I looked for the share of Bi replaced by As at which the lattice parameter a of MgBi2O6 (P4_2/mnm) hits 4.743 Å (tolerance 0.005 Å), using HISS+SOC in the unnamed code. Runs are only available at 0, 6.25, 12.5 and 25 %.

I started at 0 % and got 4.790 Å.
The value from the first run, at the edge of the available settings, is too high. That leaves one direction only, and 6.25 % gives 4.767 Å.
A linear estimate from the last two runs points to about 12.8 %, so I ran the nearest setting, 12.5 %: 4.746 Å.
This is within the tolerance, and the search is done.